**Which of the crystals of space group P4/nmm has the wanted minimum optical phonon frequency**

The question is which of 10 crystals of space group P4/nmm has a minimum optical phonon frequency of 40.79 cm⁻¹, within 2.00 cm⁻¹. I calculated the minimum optical phonon frequency with SevenNet-0 in SevenNet 0.13.0, one candidate at a time. These are the bulk modulus values from earlier calculations, one per candidate:

| candidate | bulk modulus (GPa) |
|---|---|
| CaTiBePb2 | 57.45 |
| ZrHfN2 | 269.20 |
| ZrNbN2 | 268.43 |
| ThSbTe | 63.93 |
| SrAgSCl | 38.61 |
| CoPdGe | 162.94 |
| LiLaSb2 | 49.64 |
| InAuSn | 48.22 |
| ThCo2Ge2 | 140.17 |
| LaCrPO | 59.04 |

Earlier results for crystals of space group P4/nmm show that a higher bulk modulus mostly goes with a higher minimum optical phonon frequency, so that's a useful guide for picking the next candidate.

1. CoPdGe comes first, at 70.93 cm⁻¹.
2. That's too high, so next is a crystal with a lower bulk modulus: SrAgSCl, at 38.61 GPa. It gives 25.27 cm⁻¹.
3. Drawing a straight line through the previous two points, the target should be near a bulk modulus of 80.87 GPa. The nearest remaining candidate is ThSbTe, at 63.93 GPa, which gives 40.77 cm⁻¹.

It's within the tolerance, so this is the one. Total: three runs.